Finding the strain along [111] under uniaxial stress that gives CdS (zinc blende) a target mean nearest-neighbour distance

At which strain along [111] under uniaxial stress does the mean nearest-neighbour distance of CdS (zinc blende) reach 2.574 Å, within 0.001 Å? You answer this with PBE calculations in VASP 6.6.1. Only the settings -1, 0, +1 and +2 % are available for runs.

At 0 %, the first calculation yields 2.569 Å.

So far the result is too low. We know that stretching a crystal usually moves its atoms apart. This tells us which side to search, and the next run uses +2 %, which gives 2.574 Å.

With this result the search is complete.